Matching a wanted elastic constant C12 within crystals of space group Fm-3m

This search looks among 8 crystals of space group Fm-3m for one whose elastic constant C12 equals 86 GPa, within 3 GPa. Candidates are calculated one after the other with MACE-MPA-0 in MACE 0.3.16.

The following table gives the volume per atom of the candidates, as obtained in earlier calculations.

| candidate | volume per atom (Å³) |
|---|---|
| Ba2CrReO6 | 13.470 |
| BaGe2PbO6 | 12.317 |
| Ca2SbPO6 | 12.371 |
| SrGe2PbO6 | 11.771 |
| Cs2MoCl6 | 34.831 |
| Mg7Ta | 21.044 |
| Ni7Au | 11.823 |
| CaGe2PbO6 | 11.519 |

In earlier results for crystals of space group Fm-3m, the elastic constant C12 mostly falls as the volume per atom rises, so that a larger volume per atom goes with a lower elastic constant C12. The candidates are chosen accordingly. The first calculation is for Ni7Au. Its elastic constant C12 comes out as 158 GPa. To bring the value down, the next candidate should have a larger volume per atom. The choice is Ba2CrReO6, at 13.470 Å³, which gives 84 GPa. That meets the target of 86 GPa within the tolerance, and the search stops after two runs.